### Target band gap of Zn10TeSe8S (Cm): determination of the biaxial strain in the (001) plane

Calculations with PBE+D3(BJ) in SIESTA 5.4.2 determine the biaxial strain in the (001) plane at which the band gap of Zn10TeSe8S (Cm) comes to 1.083 eV, within 0.006 eV. Settings other than -3, -2, -1 and 0 % are not available.

The first run, at 0 %, gives 1.106 eV.

Since the first run, at an extreme setting, came out too high, only the settings on one side remain. Setting -2 % follows and gives 1.046 eV.

By a straight line through the last two results, the target lies at about -0.8 %. Run at the nearest setting, -1 %: 1.081 eV.

The result is within the tolerance, so the search stops here, after three runs.